Screening lanthanum-doped crystals for a target change in volume per atom

The aim is to find, among 10 lanthanum-doped crystals, a crystal whose change in volume per atom is within 0.200 % of 2.869 %. Each candidate is calculated in turn with r2SCAN+SOC in the unnamed plane-wave code. Earlier calculations give the following values of distance to the site's neighbours for the candidates.

| candidate | crystal structure | defect | mean distance to neighbours (Å) |
|---|---|---|---|
| CaNbPd6 | P4/mmm | La-doped, cell of 32 atoms | 2.9351 |
| Y5Si3 | P6_3/mcm | La-doped, cell of 32 atoms | 3.1659 |
| MoN | P6_3mc | La-doped, cell of 32 atoms | 2.4032 |
| TiN | rock salt | La-doped, cell of 54 atoms | 2.3402 |
| YAl2 | cubic Laves | La-doped, cell of 24 atoms | 3.3354 |
| YC2 | I4/mmm | La-doped, cell of 24 atoms | 2.7248 |
| BaMoO3 | cubic perovskite | La-doped, cell of 40 atoms | 2.7850 |
| YB4 | P4/mbm | La-doped, cell of 40 atoms | 2.8544 |
| BaGa6Ir | P4/mmm | La-doped, cell of 32 atoms | 3.4093 |
| Ba2SiTe4 | P2_1/m | La-doped, cell of 28 atoms | 3.3935 |

The choice uses the trend found earlier for lanthanum-doped crystals: a larger distance to the site's neighbours mostly comes with a smaller change in volume per atom.

La-doped BaGa6Ir comes first and gives −1.599 %. A smaller distance to the site's neighbours should raise the result, so La-doped YC2 (2.7248 Å) is calculated next, giving 2.890 %. This crystal matches the target of 2.869 % within tolerance and is the one sought, found after two runs.